Task: find the isotropic strain at which the energy above the undeformed crystal of BN (wurtzite) reaches 20 meV/atom within 3 meV/atom, using PBEsol calculations in the unnamed plane-wave code. Runs can be made at -3, -2.4, -1.8, -1.2 and -0.6 % only.

A first run at -0.6 % yields 2 meV/atom. The energy rises as the crystal is deformed further. With the value too low, the search moves to -1.2 %, which gives 10 meV/atom.

Right direction, not far enough, so -1.8 % is next: 22 meV/atom. This is within the tolerance of the target, so the search ends.